Finding the biaxial strain in the (001) plane that gives Cu7AgO4 (C2/m) a target mean nearest-neighbour distance

The target here is a mean nearest-neighbour distance of 1.883 Å for Cu7AgO4 (C2/m), accepted within 0.001 Å. Runs at different values of the biaxial strain in the (001) plane are calculated with PET-OMat-S in UPET until one meets it. No run can be made at settings other than 0, +1.5, +3 and +4.5 %.

Starting at +1.5 %, the calculation returns 1.876 Å.

The current result is too low. Since stretching a crystal usually moves its atoms apart, the next setting is chosen on the side that corrects this, which is +3 %. It gives 1.879 Å.

The last two results define a straight line that reaches the target at about +5.0 %. Since the closest setting available is +4.5 %, the next run uses it and gives 1.883 Å.

This result is within the tolerance, so the search ends here.

Here is the complete set of runs from this workflow, arranged by the order of execution.

```
strain (%),mean nearest-neighbour distance (Å)
1.5,1.876
3,1.879
4.5,1.883
```